Search among crystals of four elements for a set volume per atom

The aim is to find which of 11 crystals of four elements has a volume per atom of 34.3 Å³, to within 0.9 Å³. The volume per atom is calculated for one candidate at a time with LDA in CP2K 2026.2. Each candidate's mean atomic mass is available beforehand and is given in the table.

```
candidate,mean atomic mass (u)
Cs2Tl2Br3Cl3 (Fmm2),102
Sb2PI2Cl (Pmc2_1),94
CdPbSeS (Pmm2),108
MgAg2SiSe4 (I-42m),73
AlGa2BN4 (R3m),29
Al2InAsN4 (P-42m),37
CsRbSnI6 (I-4m2),122
Zn3CdTe2Se2 (P3m1),90
Co3Ni3Sn4S4 (Cm),68
Si6GePb2C7 (P3m1),46
AlIn3PN3 (P3m1),56
```

Candidates are picked using a trend seen in earlier results for crystals of four elements, where a higher mean atomic mass mostly goes with a larger volume per atom.

The first calculation, for Al2InAsN4, gives a volume per atom of 12.5 Å³. The result falls short of the target, so a crystal with a higher mean atomic mass is needed. Cs2Tl2Br3Cl3, with 102 u, gives 34.3 Å³. With this result the crystal sought has been found, and the search ends.